At which thickness of a hydrogen-capped film with (001) faces does the ionisation energy of SiGe (C2/c) come to 4.93 eV, within 0.03 eV? This is determined here with LDA calculations carried out in SIESTA 5.4.2. Structural relaxation had been carried out with PBEsol before the properties were calculated. It should be kept in mind that the runs are restricted to the settings 5.6, 8.3, 11.1 and 13.9 Å.

As a starting point, a run at 13.9 Å yields 4.84 eV.

With the first run at an extreme setting and its value too low, all remaining choices lay on one side. Of these, 8.3 Å was taken next. Its result was 5.10 eV.

The target lies between the results at 8.3 Å and 13.9 Å, so the next run is made at 11.1 Å, between the two. It gives 4.92 eV.

The value now agrees with the target of 4.93 eV within the tolerance, and the search is complete after three runs.